A search among crystals of space group R-3m for a target Young's modulus

Which of 11 crystals of space group R-3m has a Young's modulus of 130.53 GPa, within a tolerance of 10.00 GPa? To answer this, the Young's modulus of individual candidates is calculated in turn with MACE-MPA-0 in MACE. The following table lists the volume per atom of the candidates, taken from earlier calculations.

| candidate | volume per atom (Å³) |
|---|---|
| TiV2C2 | 10.7 |
| Ca3Li3CdPb | 28.0 |
| LaZnPO | 18.6 |
| YSb5O12 | 14.2 |
| ZrHf2Nb2N5 | 11.5 |
| AuAsO2 | 15.1 |
| TiCo4W | 12.3 |
| Ga2AsP | 17.8 |
| ZnPbSe2 | 24.1 |
| NaPd2O3 | 15.2 |
| ScAl3Cd2O8 | 11.4 |

Earlier results for crystals of space group R-3m show that those with a larger volume per atom mostly have a lower Young's modulus. This tendency guides the choice of candidates here.

The first candidate is NaPd2O3, with a Young's modulus of 40.23 GPa. This value is too low, so a crystal with a smaller volume per atom is considered next: TiV2C2, whose volume per atom is 10.7 Å³. It gives 331.05 GPa. The straight line defined by the last two results reaches the target at a volume per atom of approximately 13.8 Å³. The next calculation is therefore made for YSb5O12, whose volume per atom of 14.2 Å³ is closest, and gives 128.88 GPa. The deviation from the target lies within the tolerance. This crystal is accordingly the one sought, found after three runs.